Strain along [1-100] under uniaxial stress and the mean nearest-neighbour distance of GaAlP2 (P3m1)

This section asks one question. What strain along [1-100] under uniaxial stress gives GaAlP2 (P3m1) a mean nearest-neighbour distance of 2.3689 Å, within 0.0007 Å? Runs with r2SCAN in the unnamed code settle it. Only the settings -1, 0, +1 and +2 % are available for runs.

The first run, at 0 %, gives 2.3645 Å.

The value so far is too low. It is known that stretching a crystal usually moves its atoms apart. The next run therefore used +1 % and gave 2.3675 Å.

This moved toward the target, but not far enough. We go further, to +2 %. The result is 2.3708 Å.

The search stops here with no match. The results for +1 % and +2 % enclose the target of 2.3689 Å, but neither is close enough. Of the two, +1 % is closer, with 2.3675 Å. A linear estimate puts the target at about +1.4 %.